### Finding a crystal with a given volume per atom among crystals that contain gallium

Goal: one of 11 crystals that contain gallium with a volume per atom of 24.70 Å³, within 0.50 Å³. Candidates are calculated singly with PBE+D3(BJ) in VASP. The candidates and their known mean atomic mass are as follows.

| candidate | structure | mean atomic mass (u) |
|---|---|---|
| GaInP2 | P-4m2 | 62 |
| AlGa2B3As3N3 | P-62m | 39 |
| MnAlGaSe4 | R3m | 67 |
| Ga3AlN4 | Imm2 | 37 |
| GaInSeS | Cm | 74 |
| GaCuF4 | Cmmm | 35 |
| GaIn3P4 | Amm2 | 67 |
| Al3Ga5Se8 | P3m1 | 66 |
| GaS | rock salt | 51 |
| GaTlS2 | P-6m2 | 85 |
| Ga2CO | R3m | 42 |

Among crystals that contain gallium, a higher mean atomic mass has mostly gone with a larger volume per atom in earlier results, and this guides my choice.

First I calculate MnAlGaSe4 and get 23.19 Å³.

Too low, so I move to a higher mean atomic mass and pick GaInSeS (74 u). The result is 23.20 Å³.

That is too low, so I take a crystal with a higher mean atomic mass next: GaTlS2, whose mean atomic mass is 85 u. It gives 24.42 Å³.

The result lies within the tolerance, so this crystal is the one sought.